This section looks for a crystal among 15 films that contain gallium whose minimum direct gap is 2.455 eV, within 0.080 eV. Candidates are calculated one after another with r2SCAN in the unnamed code. Listed below is the mean nearest-neighbour distance of the candidates, as found in earlier calculations.

| candidate | crystal structure | film | mean nearest-neighbour distance (Å) |
|---|---|---|---|
| ScAl3Ga2N6(010) | C2/m | 13.4 Å | 1.9912 |
| Al5GaN6(10-10) | P31m | 4.7 Å | 1.8220 |
| Ga3Sb2P(010) | Imm2 | 12.5 Å | 2.4584 |
| AlGa3P2N2(010) | Cm | 5.3 Å | 1.9919 |
| Ga3In3Sb2As4(010) | Cm | 12.8 Å | 2.5394 |
| Al3GaO6(11-20) | R-3 | 4.9 Å | 1.7751 |
| ScGa3C3(11-20) | P-6m2 | 6.9 Å | 1.9843 |
| AlGa2N3(100) | Imm2 | 9.5 Å | 1.8670 |
| Al2Ga2InSb5(11-20) | R3m | 8.8 Å | 2.6675 |
| AlGa2As3(100) | Imm2 | 4.0 Å | 2.3854 |
| Ga2AsP(11-20) | R3m | 5.9 Å | 2.3636 |
| AlGaTeO6(100) | P-42_1m | 4.6 Å | 1.8000 |
| GaAg2BS4(100) | I-4 | 11.0 Å | 2.1246 |
| GaInAsN(11-20) | R3m | 5.7 Å | 2.0739 |
| GaAlN2(11-20) | P3m1 | 7.9 Å | 1.8554 |

For films that contain gallium, earlier results suggest that the minimum direct gap is mostly smaller where the mean nearest-neighbour distance is larger. Candidates are chosen with this in mind.

First in line is GaAlN2(11-20), with a minimum direct gap of 2.595 eV.

Since the value is above the target, a candidate with a larger mean nearest-neighbour distance is chosen: AlGa2N3(100), at 1.8670 Å. Its result is 2.502 eV.

Here the search is complete. This is the crystal that matches 2.455 eV.